Finding the strain along [010] under uniaxial stress that gives Sb2S3 (Pnma) a chosen transverse strain

This section looks for the strain along [010] under uniaxial stress at which the transverse strain of Sb2S3 (Pnma) comes to -0.485 % (to within 0.050 %). The calculations use PBE+D3(BJ) in VASP. Calculations can be run only at the following settings: -1.5, -0.75, +0.75 and +1.5 %.

A first calculation at -1.5 % yields 0.515 %. The current value is too high. It is known that a crystal that is stretched in one direction usually shrinks across it, so the appropriate next step is -0.75 %, for which the value is 0.261 %. A linear estimate from the last two runs puts the target at roughly +1.45 %. We therefore run at +1.5 %, the closest available setting, and obtain -0.515 %. The result falls within the tolerance, so no further runs are needed. In all, three runs were made.